At what biaxial strain in the (001) plane does the density of NaAgSe (P4/nmm) reach 5.469 g/cm³, within 0.010 g/cm³? We answer this with PBE+D3(BJ) calculations in GPAW 26.7.0. Runs are limited to -1.5, -0.75, 0, +0.75 and +1.5 %, and no intermediate settings are available.

At 0 %, the starting point, the result is 5.564 g/cm³.

Physically, stretching a crystal usually lowers its density. As the value so far is too high, the next run was made with +1.5 %, which yields 5.470 g/cm³. The result is within the tolerance of the target value, so no further runs are needed.